Finding the biaxial strain in the (001) plane that gives ZrHf2S6 (C2/m) a chosen mean nearest-neighbour distance

The biaxial strain in the (001) plane is adjusted until the mean nearest-neighbour distance of ZrHf2S6 (C2/m) lies within 0.0007 Å of 2.5302 Å. Each run uses PBE+D3(BJ) as implemented in VASP 6.6.1. Each calculation must use one of the settings -1, -0.5, 0, +0.5 and +1 %. Settings outside this list are not available.

Starting at 0 %, the calculation returns 2.5373 Å. It is known that stretching a crystal usually moves its atoms apart. With the current value too high, this fixes the side on which the next setting lies. The run at -0.5 % gave 2.5337 Å.

A linear estimate puts the target at roughly -0.99 %. The nearest setting, -1 %, gives 2.5301 Å. With this result, the target of 2.5302 Å is met within the tolerance. The search is complete.